## Search among crystals of space group F-43m for a wanted Fermi velocity

We searched 12 crystals of space group F-43m for one with a Fermi velocity of 3.968 ×10⁵ m/s, within 0.300 ×10⁵ m/s, calculating the Fermi velocity of each candidate in turn with PBEsol in VASP 6.6.1.

Earlier calculations had given the volume per atom for every candidate. The values were as follows.

| candidate | volume per atom (Å³) |
|---|---|
| MgZrZnRu | 16.4 |
| MgZnAgSn | 19.3 |
| CrCoRuSi | 11.7 |
| Zn2AuGe | 16.4 |
| BeFeNiSi | 9.6 |
| AlNiRhRu | 12.6 |
| Li2MgCd | 18.8 |
| Na2AlIn | 22.4 |
| Cu2AuSb | 16.3 |
| MgAgHgSn | 21.1 |
| TiCu2Ir | 13.2 |
| LuYMgOs | 20.7 |

For crystals of space group F-43m, earlier results had shown that the volume per atom and the Fermi velocity mostly rose together, with a larger volume per atom giving a higher Fermi velocity. We relied on this when choosing. The search began with Na2AlIn. Its Fermi velocity was calculated as 6.373 ×10⁵ m/s. Since the value was too high, the next candidate had a smaller volume per atom. This was MgZnAgSn, with a volume per atom of 19.3 Å³, and it gave 10.425 ×10⁵ m/s. With MgZnAgSn, the result moved away from the target although the rule of thumb suggested otherwise, so the volume per atom was not the only factor at work. The search continued. With the result too high, we chose CrCoRuSi, whose volume per atom of 11.7 Å³ was smaller. Its calculation gave 1.968 ×10⁵ m/s. From the last two results, a linear estimate pointed to a volume per atom of about 13.5 Å³. Among the remaining candidates, TiCu2Ir was closest, with 13.2 Å³, and its result was 3.932 ×10⁵ m/s. This was the crystal in question, found after four runs.